The target is a band gap of 3.414 eV for Ge3N4 (P6_3/m), with a tolerance of 0.030 eV. We vary the biaxial strain in the (0001) plane and calculate each setting with HSE06@PBE in GPAW. All structures used here were first relaxed with PBEsol. For this question the available settings are -1.5, -0.75, 0, +0.75 and +1.5 %. Intermediate values cannot be run.

Our starting point is 0 %, which gives 3.609 eV. This is too high, and one run does not tell us which way to go, so a second run is made at −1.5 %. It gives 3.874 eV.

We reverse direction and run at +0.75 %, which gives 3.430 eV. With this result inside the tolerance, the search is complete. It took three runs in total.